We set out to find which pressure gives Sc3GaO6 (R3) an effective electron mass of 0.827 mₑ, within 0.007 mₑ, by calculating with PBEsol in VASP. Any answer has to come from a short list, since runs are available at 0, 5, 10 and 20 GPa and nowhere in between.

We begin at 20 GPa, which yields 0.887 mₑ. The search began at an extreme setting, and the result came out too high. That leaves settings on one side only. Trying 10 GPa next gives 0.831 mₑ. Close enough to the target of 0.827 mₑ, that result ends the search.